PBE calculations in SIESTA are used to find the thickness of a film with (110) faces that gives InSb (zinc blende) a band gap of 0.470 eV. A result within 0.040 eV counts as a match. No setting other than 4.7, 9.4, 14.1 and 18.8 Å is open for a run.

At 4.7 Å, the first result is 1.123 eV. The first run sat at the edge of the available settings. It came out too high. Settings on only one side are left to try. The run with 14.1 Å gives 0.452 eV. This lies close enough to the target of 0.470 eV. The search stops after two runs.